**Strain along [001] under uniaxial stress as a handle on the mean nearest-neighbour distance of TaNbAs2P2 (Cm)**

The goal is a mean nearest-neighbour distance of 2.5468 Å, within 0.0008 Å, for TaNbAs2P2 (Cm). The setting to adjust is the strain along [001] under uniaxial stress, and each run uses SevenNet-0 in SevenNet 0.13.0. Keep in mind that calculations are possible at 0, +1, +2 and +3 % only.

The search begins at 0 %, which gives 2.5408 Å. So far the result is too low, and it is known that stretching a crystal usually moves its atoms apart. The search therefore continues with +2 % and obtains 2.5512 Å. Next, a linear estimate from the last two runs gives about +1.2 %, so the run is made at +1 %. It gives 2.5464 Å. This result lies within the tolerance, and the search ends here.